The aim is to find, among 9 crystals that contain gadolinium, one whose formation energy is −0.4481 eV/atom within 0.0200 eV/atom. Candidates are done one at a time, with PBE in VASP 6.6.1.

The table below gives the mean nearest-neighbour distance of each candidate, taken from earlier calculations.

\begin{tabular}{lrr}
\hline
candidate & structure & mean nearest-neighbour distance (Å) \\
\hline
Gd3SnC & Pm-3m & 2.6790 \\
GdZnPb & P6\_3/mmc & 2.9947 \\
GdFe2Ge2 & I4/mmm & 2.5015 \\
GdInN2 & R-3m & 2.4199 \\
GdAlO3 & C2/m & 1.9876 \\
SrGdCu10 & P6/mmm & 2.5970 \\
GdAlHg & P6\_3/mmc & 2.8953 \\
GdAgPb & P6\_3/mmc & 3.0234 \\
Gd3AlB & Pm-3m & 2.7311 \\
\hline
\end{tabular}

Earlier results for crystals that contain gadolinium show that a larger mean nearest-neighbour distance mostly goes with a higher formation energy. This guides the choice among the candidates.

The first candidate is GdInN2. Its formation energy comes out at −0.6584 eV/atom. That is too low. The next candidate has a larger mean nearest-neighbour distance. It is SrGdCu10, at 2.5970 Å, and it gives −0.1185 eV/atom. A linear estimate from the last two results gives a mean nearest-neighbour distance of about 2.4889 Å. The nearest remaining candidate is GdFe2Ge2, with 2.5015 Å. Its result is −0.4549 eV/atom. This is the crystal that was sought. The search ends.